# Screening crystals that contain lanthanum by formation energy

The search covers 11 crystals that contain lanthanum and looks for a formation energy of -3.176 eV/atom ± 0.100 eV/atom. Each candidate gets its own MACE-MPA-0 calculation in MACE 0.3.16. The table lists the volume per atom of every candidate, taken from earlier calculations.

| candidate | structure | volume per atom (Å³) |
|---|---|---|
| CaLaInO4 | I4mm | 15.220 |
| CaLa3As3S | P-6m2 | 32.921 |
| KLaZrHfO6 | F-43m | 14.272 |
| LaGa2Pd | Cmmm | 21.704 |
| LiLaSO | P4/nmm | 17.615 |
| La2Si2O7 | C2/m | 14.964 |
| LaOs2Si2 | I4/mmm | 18.191 |
| LaScCO | R3m | 15.285 |
| LaY3Cl12 | P-6 | 25.698 |
| La4Sn3 | I-43d | 33.527 |
| LaIr2 | cubic Laves | 19.408 |

In crystals that contain lanthanum, a larger volume per atom usually comes with a higher formation energy, according to earlier results. The search relies on this.

For La2Si2O7, the first candidate, the calculation gives -3.362 eV/atom. Since the value is too low, we choose LaScCO, whose volume per atom is larger at 15.285 Å³. Its result is -1.673 eV/atom. The value is too high. Next comes CaLaInO4, with a smaller volume per atom of 15.220 Å³, and it gives -2.625 eV/atom. No candidate is left to try in the range that matters. The rule guiding the search, together with the results so far, puts the volume per atom of the wanted crystal between 14.964 Å³ and 15.220 Å³. The closest value so far is -3.362 eV/atom, for La2Si2O7. The search ends here.